**Adjusting the shear strain between [0001] and [1-100] to obtain the required band gap in GaAlP2 (R3m)**

The question addressed here is which shear strain between [0001] and [1-100] gives GaAlP2 (R3m) a band gap of 1.322 eV, to within 0.007 eV. Runs are carried out with HSE06@PBE in GPAW 26.7.0. Structural relaxation was carried out separately, with PBEsol, before the present calculations were run. The set of permitted settings is limited to 0, +1.2, +2.4 and +3.6 %, and any run must use one of these.

The search begins at +3.6 %, where the value is 1.183 eV. Next is +2.4 %, which gives 1.252 eV. It was chosen because the first run, at an extreme of the range, gave a value below the target, so only one side of the range was left to search. A straight line through the last two runs reaches the target at about +1.2 %. The nearest available setting is +1.2 %, which gives 1.309 eV. The change was in the right direction but too small. A run further along, at 0 %, gives 1.343 eV. Between the adjacent settings 0 % and +1.2 % the result crosses 1.322 eV, but neither result is within tolerance, so no available setting qualifies. The closest is +1.2 % (1.309 eV). Interpolating linearly between them gives an estimate of about +0.7 %.

All runs discussed in this section are collected in the table below, in chronological order.

| strain (%) | band gap (eV) |
|---|---|
| 3.6 | 1.183 |
| 2.4 | 1.252 |
| 1.2 | 1.309 |
| 0 | 1.343 |